# Setting biaxial strain in the (001) plane so that Na3ScCl6 (P2_1/c) has the wanted maximum zone-centre phonon frequency without LO shift

The aim is to find the biaxial strain in the (001) plane at which Na3ScCl6 (P2_1/c) has a maximum zone-centre phonon frequency without LO shift of 308 cm⁻¹, to within 1 cm⁻¹. The runs use PBE in the unnamed plane-wave code. Only the settings -2.4, -1.6, -0.8 and 0 % are available, so the search is limited to these values.

At -2.4 %, the first result is 317 cm⁻¹. The value from the first run, made at the extreme setting, is too high. With only one direction left, we take -0.8 % next. The result is 308 cm⁻¹. That is within the tolerance, and the search ends after two runs.